Search over shear strain between [100] and [001] for a target mean nearest-neighbour distance of Al2AsP (P-4m2)

At which shear strain between [100] and [001] does the mean nearest-neighbour distance of Al2AsP (P-4m2) reach 2.364 Å, within 0.001 Å? Calculations with LDA in CP2K are used to find it. The available settings are 0, +1.8, +3.6 and +5.4 %, and runs at any other setting are not possible.

Run 1, at 0 %: 2.381 Å. Because the first run sat at the edge of the range and its value was too high, the search can only move in one direction. +1.8 % is next and yields 2.375 Å.

A straight line through the last two runs reaches the target at about +5.1 %. The nearest available setting is +5.4 %, which gives 2.364 Å. This is within the tolerance, and the search ends after three runs.